The refractive index at 193 nm of ZrHf2N2 (R3m) was to be brought to 2.45, within 0.01, by choice of the pressure. The runs used r2SCAN in VASP 6.6.1. Runs were possible only at the following settings: 0, 2.5, 5 and 10 GPa.

A first run at 10 GPa gave 2.47.

With the first run already at the end of the available settings and its result too high, only one side was left to search. The run at 5 GPa followed and gave 2.45. That met the target of 2.45 within the tolerance, so the search stopped.